### Which of the crystals of space group P6_3/mmc has the wanted density

Among 12 crystals of space group P6_3/mmc, we look for one whose density is 7.522 g/cm³, allowing 0.200 g/cm³. Each candidate's density is calculated in turn using LDA in VASP.

The following list gives the known mean atomic mass for all candidates.

| candidate | mean atomic mass (u) |
|---|---|
| LaMg2Cu9 | 63.29 |
| In | 114.82 |
| BaAgAs | 106.71 |
| Rb2Te | 99.51 |
| ScInS3 | 51.19 |
| CeMg2Cu9 | 63.39 |
| K3As | 48.05 |
| Ti2AlC | 33.68 |
| SrPtAs | 119.21 |
| NbO2 | 41.63 |
| Ti2CS | 34.95 |
| LiInO2 | 38.44 |

Earlier results for crystals of space group P6_3/mmc show that those with a higher mean atomic mass mostly have a higher density, and we use this to guide the choice of the next candidate.

For the first candidate, Ti2CS, the calculation gives 4.898 g/cm³. That is too low, so the next candidate should have a higher mean atomic mass: CeMg2Cu9, with 63.39 u, which gives 7.677 g/cm³. This is the crystal we were looking for, so the search ends here after two runs.